# Matching a required band gap within a set of crystals of space group P1

Among 9 crystals of space group P1, a crystal with a band gap of 6.5 eV, within 0.1 eV, was sought. Candidates were calculated one after another using r2SCAN in the unnamed plane-wave code. The following values of mean nearest-neighbour distance, one per candidate, came from earlier calculations.

| candidate | mean nearest-neighbour distance (Å) |
|---|---|
| ScAlCu2SeS3 | 2.31 |
| PbBiSbS3O3 | 2.23 |
| YGa9In2N12 | 1.96 |
| Zn2HgS3 | 2.36 |
| SiO2 | 1.61 |
| Mg2GeSnAsP3 | 2.42 |
| Zn2HgSe3 | 2.47 |
| Si3GeSeN4O | 1.77 |
| Zn2HgTe3 | 2.68 |

For crystals of space group P1, earlier results indicated that band gap mostly fell as mean nearest-neighbour distance rose, with a larger mean nearest-neighbour distance giving a smaller band gap. Candidates were chosen accordingly.

Zn2HgTe3 was calculated first and gave 0.5 eV.

The value was too low. The search moved to a smaller mean nearest-neighbour distance with SiO2 (1.61 Å), which gave 6.5 eV.

This crystal was accepted as the one sought, which ended the search.